Matching a required maximum zone-centre phonon frequency without LO shift within crystals that contain phosphorus

Which of 11 crystals that contain phosphorus has a maximum zone-centre phonon frequency without LO shift of 384.11 cm⁻¹, to within 6.00 cm⁻¹? Each candidate is calculated in turn with MACE-MPA-0 in MACE.

Previously calculated values of the mean nearest-neighbour distance are as follows for each candidate.

```
candidate           mean nearest-neighbour distance (Å)
MoP (I4_1md)                                     2.4196
Mg3Zn3P4 (P-43m)                                 2.5134
K4ZnAsP (R3m)                                    2.8674
Al2AsP (R3m)                                     2.4030
ThP2 (P4/nmm)                                    2.8460
Al12BiSb4AsP6 (Cm)                               2.4465
GaIn3P4 (Cmmm)                                   2.6423
Al3PN2 (Cmc2_1)                                  1.9987
AlInP2 (P-4m2)                                   2.4447
Al4Sb2AsP (Ama2)                                 2.4628
LaMgPO (R-3m)                                    2.4579
```

Candidates are picked using a trend seen in earlier results for crystals that contain phosphorus, where a larger mean nearest-neighbour distance mostly goes with a lower maximum zone-centre phonon frequency without LO shift. The first candidate is LaMgPO, with a maximum zone-centre phonon frequency without LO shift of 435.01 cm⁻¹. This is too high, so a crystal with a larger mean nearest-neighbour distance is tried next: GaIn3P4, whose mean nearest-neighbour distance is 2.6423 Å. It gives 265.55 cm⁻¹. On a linear estimate, the target corresponds to a mean nearest-neighbour distance near 2.5133 Å. Among the remaining crystals Mg3Zn3P4 is closest, at 2.5134 Å, and its result is 307.77 cm⁻¹. The result falls short of the target, so a crystal with a smaller mean nearest-neighbour distance is needed. Al4Sb2AsP, with 2.4628 Å, gives 384.77 cm⁻¹. With this result the crystal sought has been found, and the search ends.